## Which of the crystals that contain phosphorus has the shear modulus we are after

Among 10 crystals that contain phosphorus, I looked for one with a shear modulus of 27 GPa, within 1 GPa, calculating one at a time with PET-MAD-S 1.6 in UPET. Here is the volume per atom for each candidate, taken from earlier calculations:

| candidate | structure | volume per atom (Å³) |
|---|---|---|
| Al4P3N | P-43m | 17.45 |
| AlGaSbP | R3m | 24.48 |
| Ga5As2P3 | R3m | 21.22 |
| ZnPdP4 | Pc | 17.03 |
| Al2In4As5P | P3m1 | 26.07 |
| Al2AsP | P2_1/m | 22.45 |
| InBAsP | Pmm2 | 18.92 |
| GaIn2P3 | P3m1 | 23.89 |
| Ta2Nb2P3N | C2 | 14.65 |
| Pb6As3P | R-3m | 33.25 |

For crystals that contain phosphorus, previous results suggest that the volume per atom and the shear modulus mostly move in opposite directions. Candidates with a larger volume per atom should therefore have a lower shear modulus, and I chose on that basis. I started with Ta2Nb2P3N, which gave 129 GPa. That is too high, so the next candidate needed a larger volume per atom: Pb6As3P, with 33.25 Å³. It gave 4 GPa. With the result too low, Al2In4As5P came next because of its smaller volume per atom (26.07 Å³). It gave 30 GPa. Unfortunately, the search ended without finding it. What the results and the search rule point to is a volume per atom between 26.07 Å³ and 33.25 Å³, and there is no untested candidate left in that range. The closest value was that of Al2In4As5P, at 30 GPa.